Calculations with PBEsol, performed in the unnamed plane-wave code, are used to locate the share of Zn replaced by Cd at which ZnSe (P6_222) has a density of 5.95 g/cm³, within 0.02 g/cm³. Within this study, a crystal can be computed at 0, 33.3, 66.7, 83.3 and 100 % only.

The first run, at 100 %, gives 6.38 g/cm³. With the extreme setting of the first run giving too high a result, every remaining candidate lay on a single side of it. Of these, 83.3 % was tried next, and the calculation returned 6.34 g/cm³. That moved in the right direction, though not sufficiently. Continuing to 66.7 % yields 6.29 g/cm³. Direction correct, distance too short: the next run goes on to 33.3 % and gives 6.15 g/cm³. The last step went the right way but not far enough, so the next run is at 0 %, further on. It gives 5.95 g/cm³. With this result inside the tolerance, the search is complete after five runs.